# The surface energy across films with (11-20) faces and the search for a target value

Among 10 films with (11-20) faces, we look for a surface energy of 0.8 J/m², allowing a tolerance of 0.1 J/m². The surface energy is computed with PBE in VASP 6.6.1, one candidate at a time. The table below lists the mean nearest-neighbour distance of the candidates, as obtained in earlier calculations.

| candidate | crystal structure | film | mean nearest-neighbour distance (Å) |
|---|---|---|---|
| CaZrCu2Sn2(11-20) | R3m | 6.7 Å | 2.69 |
| MgZnO2(11-20) | P-6m2 | 5.3 Å | 1.98 |
| InAlN2(11-20) | P3m1 | 5.0 Å | 1.92 |
| In2CO(11-20) | P3m1 | 3.7 Å | 2.11 |
| MgCdTe2(11-20) | R3m | 9.3 Å | 2.79 |
| CdSnBiP(11-20) | R3m | 4.5 Å | 2.58 |
| Y2ScAlN4(11-20) | R3m | 4.9 Å | 2.11 |
| PdBi(11-20) | NiAs type | 8.6 Å | 2.79 |
| CdSnSb2(11-20) | R3m | 9.4 Å | 2.82 |
| Al2CO(11-20) | P-6m2 | 8.7 Å | 1.95 |

Earlier results for films with (11-20) faces show that those with a larger mean nearest-neighbour distance mostly have a lower surface energy. This tendency guides the choice among the candidates.

The search begins with Al2CO(11-20). Its surface energy is 1.2 J/m². The result lies above the target. Moving to a larger mean nearest-neighbour distance, we calculate In2CO(11-20) (mean nearest-neighbour distance 2.11 Å) and find 0.7 J/m². This value agrees with the target of 0.8 J/m² within the tolerance, so this crystal is the one looked for.